## What strain along [001] under uniaxial stress gives BaSrNiAsO6 (F-43m) the volume per atom we are after

To find the strain along [001] under uniaxial stress at which BaSrNiAsO6 (F-43m) has a volume per atom of 11.672 Å³ (within 0.008 Å³), I did a series of PBEsol runs with VASP 6.6.1. I should mention that I'm limited to 0, +1, +2 and +3 %, and runs at any other setting aren't possible.

A first calculation at +1 % came out at 11.623 Å³. Because stretching a crystal usually gives it more volume, a value that is too low tells you which side of the range to search. I therefore went to +3 % and got 11.728 Å³. Fitting a straight line to the last two runs points to about +1.9 %. The run at +2 %, as close to that as the settings allow, gave 11.675 Å³. That falls within the tolerance, so no further runs were needed.